**Selecting from crystals of 5 elements by their band gaps**

Among 12 crystals of 5 elements, we look for one whose band gap comes to 3.578 eV, allowing 0.100 eV. The band gap is obtained with HSE06 in VASP 6.6.1, candidate by candidate. The structures used here are those obtained from a preceding relaxation with r2SCAN.

The table below lists the mean atomic mass of each candidate, which is already known.

| candidate | structure | mean atomic mass (u) |
|---|---|---|
| In2CdSnAsP3 | Cm | 78.6 |
| MgZn2CdSeS3 | Cm | 55.3 |
| AlIn3Cu2Au2Te8 | C2 | 119.6 |
| LaY3Ta2Nb2O16 | C2 | 50.4 |
| CsK3Ti2Ag4Te8 | Amm2 | 99.9 |
| BaSrNiWO6 | F-43m | 56.3 |
| Al2GaInSbP3 | P1 | 56.6 |
| MgCd2HgTe2S2 | Cm | 96.1 |
| AlGa3In2Sb2As4 | C2 | 84.1 |
| HfCuAgHgS4 | I-4 | 84.8 |
| NaLaHfTiO6 | F-43m | 48.4 |
| Sc3Al3Ga5BN12 | P31m | 31.0 |

Earlier results for crystals of 5 elements show that those with a higher mean atomic mass mostly have a smaller band gap. This trend guides the choice of candidates. We begin with CsK3Ti2Ag4Te8, which gives 1.498 eV. With the last value too low, Al2GaInSbP3 is taken next, as its mean atomic mass (56.6 u) is lower. The calculation yields 1.466 eV. With Al2GaInSbP3, the result departs from the target rather than approaching it. This shows that the mean atomic mass is not all that matters, and the search continues. Being too low, the value points to a lower mean atomic mass. Accordingly, Sc3Al3Ga5BN12 (31.0 u) is calculated next, giving 3.546 eV. This crystal is the one sought, and the search ends after three runs.